**Search among crystals that contain europium for a given net spin moment per atom**

Calculations with WC in FLEUR were made for one candidate after another, to find among 9 crystals that contain europium one with a net spin moment per atom of 0.982 μB within 0.080 μB. Structural relaxation had been carried out earlier with a different method, PBEsol.

The following table gives the density of states near the Fermi level of the candidates, as found in earlier calculations.

```
candidate  structure  DOS within 0.2 eV of the Fermi level (states/eV per atom)
Eu2AlPd2        Fdd2                                                      1.593
Eu2TeS        P4/mmm                                                      1.787
EuZn2BiP        P3m1                                                      0.379
EuO        rock salt                                                      1.396
EuZn2Sb2       P-3m1                                                      0.799
EuB6           Pm-3m                                                      0.786
EuMn2P2        P-3m1                                                      0.842
EuSe       rock salt                                                      1.720
EuAl2Si2       P-3m1                                                      1.089
```

Among crystals that contain europium, a higher density of states near the Fermi level had mostly gone with a larger net spin moment per atom in earlier results, and the candidates were chosen accordingly.

The first candidate was Eu2TeS, with a net spin moment per atom of 3.471 μB.

The value lay above the target. EuB6, with a lower density of states near the Fermi level of 0.786 states/eV per atom, was calculated next and gave 0.970 μB.

With this result, the crystal that had been sought was found after two runs.